The target is a density of states near the Fermi level of 1.06 states/eV per atom, within 0.03 states/eV per atom, and the candidates are 12 crystals that contain ruthenium. Calculations with PBEsol in Quantum ESPRESSO 7.5 are run for one of them at a time. Before these calculations, the structures had been relaxed with a different method, PBE.

Each candidate's mean atomic mass is known in advance. Here they are.

| candidate | structure | mean atomic mass (u) |
|---|---|---|
| FeRuBi2O6 | R3 | 67.09 |
| TiNbRu2 | P4/mmm | 85.73 |
| KScRu2O6 | Amm2 | 38.22 |
| Sr2ZrRuO6 | C2/m | 46.35 |
| NiIrRu | P3m1 | 117.33 |
| NiCu2Ru | Pmm2 | 71.71 |
| CoPtRuSi6 | I4mm | 58.18 |
| Nb3Ru2C2N3 | Amm2 | 54.69 |
| TaCo2Ru | P4/mmm | 99.97 |
| Ti2RuBiO6 | R3 | 50.18 |
| ScPdRu | Imma | 84.15 |
| RuO2 | rutile | 44.36 |

Earlier results for crystals that contain ruthenium show that those with a higher mean atomic mass mostly have a higher density of states near the Fermi level, and this guides the choice.

The search begins with TiNbRu2, whose density of states near the Fermi level turns out to be 0.80 states/eV per atom. We are below the target, so we move to a higher mean atomic mass and take TaCo2Ru (99.97 u). The result is 1.05 states/eV per atom. The search is complete after two runs, since this crystal meets the requirement.